For ZnCdSeS (R3m), we look for the thickness of a film with (11-20) faces that brings the minimum direct gap to 1.527 eV, allowing a deviation of 0.040 eV, and we do so by running PBEsol calculations in the unnamed plane-wave code. The calculations, however, can be carried out only at 4, 6, 8 and 10 Å, so any answer has to come from among these settings.

Starting at 8 Å, we obtain 1.713 eV.

Since the result is too high and one point does not reveal the direction, we try 10 Å next and obtain 1.538 eV.

This meets the target of 1.527 eV within the tolerance, which brings the search to an end.